Using MACE with MACE-MPA-0, we screen 12 crystals of three elements one by one for a transverse speed of sound of 1.01 km/s within 0.07 km/s.

From earlier calculations, the candidates have the following mean nearest-neighbour distances:

| candidate | mean nearest-neighbour distance (Å) |
|---|---|
| AlCo2Sb (Pmn2_1) | 2.48 |
| Fe2CoPt (Cmmm) | 2.61 |
| Sc4GeO8 (C2/m) | 1.99 |
| Sc3GaN (Pm-3m) | 2.37 |
| NiPt2Ge2 (Amm2) | 2.50 |
| SiGeSn2 (P-4m2) | 2.61 |
| Rb3K3Bi2 (P-6m2) | 3.72 |
| Ti2NbRu3 (P4/mmm) | 2.67 |
| AlGaMo6 (Pm-3) | 2.55 |
| PdPtGe2 (Pmc2_1) | 2.52 |
| LaSc3O6 (R3) | 2.11 |
| ZrTaB2 (P4/mmm) | 2.38 |

Earlier results for crystals of three elements show that a larger mean nearest-neighbour distance mostly goes with a lower transverse speed of sound, which guides the choice.

The first candidate, Sc4GeO8, gives 3.66 km/s. To lower the result, the next candidate has a larger mean nearest-neighbour distance: Ti2NbRu3 at 2.67 Å, yielding 2.81 km/s. This is too high, so a crystal with a larger mean nearest-neighbour distance follows: Rb3K3Bi2 (3.72 Å), giving 1.03 km/s. The search stops here: this is the crystal sought.